### Tuning the density of GaSb (zinc blende) by biaxial strain in the (111) plane

The density of GaSb (zinc blende) should come to 5.481 g/cm³, within 0.020 g/cm³. The biaxial strain in the (111) plane that achieves this is sought with PBEsol in VASP 6.6.1. The available settings are -1.2, 0, +1.2 and +2.4 %, and nothing in between can be run.

At 0 %, the first result is 5.570 g/cm³. So far the result is too high, and stretching a crystal usually lowers its density. That points to +1.2 %, which gives 5.471 g/cm³. That is within the tolerance of the target, so the search ends.